The target is a minimum direct gap of 2.593 eV for Zr2TiPb3O9 (Amm2), within 0.020 eV, and the variable to adjust is the biaxial strain in the (100) plane. Each run was a calculation with PBE in the unnamed plane-wave code. The calculations were limited to the settings -4.5, -3, -1.5 and 0 %. Any answer therefore refers to one of these values rather than to a point in between.

The first run, at 0 %, gives 2.925 eV.

The first run used the setting at one end of the available range, and the value it gave was too high. This meant that only the settings on one side of it were left to try, so the next run used -1.5 %, which gave 2.843 eV.

The change was in the right direction but too small, so a run was made further along at -3 %, giving 2.728 eV.

A linear estimate based on the last two runs gives about -4.8 %. The nearest available setting is -4.5 %, and there the result is 2.584 eV.

This is close enough to 2.593 eV to meet the tolerance, and so the search ended.